Which of 11 crystals of three elements has a minimum direct gap of 0.369 eV, within 0.090 eV? The minimum direct gap is calculated for one candidate at a time, with PBEsol in ABINIT.

Earlier calculations report the volume per atom for all candidates. The values are collected in the following table.

```json
[
  {"candidate": "YNiSb (half-Heusler)", "volume per atom (Å³)": 20.57},
  {"candidate": "TaNb3N4 (C2)", "volume per atom (Å³)": 10.66},
  {"candidate": "Ga4AsP3 (R3m)", "volume per atom (Å³)": 20.75},
  {"candidate": "AlBiO3 (R-3c)", "volume per atom (Å³)": 10.71},
  {"candidate": "ZnGeN2 (Pna2_1)", "volume per atom (Å³)": 11.31},
  {"candidate": "Pb3TeSe2 (P-3m1)", "volume per atom (Å³)": 30.00},
  {"candidate": "CsNbO3 (cubic perovskite)", "volume per atom (Å³)": 13.74},
  {"candidate": "Zn2TeSe (P3m1)", "volume per atom (Å³)": 25.16},
  {"candidate": "NaSi2N3 (Cmc2_1)", "volume per atom (Å³)": 10.60},
  {"candidate": "NbGaO4 (P-4m2)", "volume per atom (Å³)": 10.15},
  {"candidate": "CaInAs (P3m1)", "volume per atom (Å³)": 26.69}
]
```

We choose candidates using a trend in earlier results for crystals of three elements. In these, the minimum direct gap is mostly smaller when the volume per atom is larger.

First, Ga4AsP3 is calculated. The result is 1.213 eV.

The result is above the target. The next choice is CaInAs, with a larger volume per atom of 26.69 Å³. It gives 0.629 eV.

A straight line through the last two results puts the target at a volume per atom of about 29.33 Å³. Of the candidates left, Pb3TeSe2 comes nearest, with 30.00 Å³. It gives 0.348 eV.

Pb3TeSe2 meets the target with 0.348 eV. This took three runs.